This section determines which biaxial strain in the (001) plane brings the volume per atom of Al2InN3 (Cmc2_1) to 12.01 Å³ within 0.03 Å³, using PBE in VASP. Calculations are available only at -2, -1, 0, +1 and +2 %.

At +2 %, the starting point, the value is 12.50 Å³. So far the value is too high. It is known that stretching a crystal usually gives it more volume. The next run accordingly used 0 % and obtained 12.16 Å³.

A linear estimate from the last two runs places the target near -0.9 %. The closest setting that can be used is -1 %, and it yields 11.99 Å³. This meets the target 12.01 Å³ within the tolerance, and no further run is needed.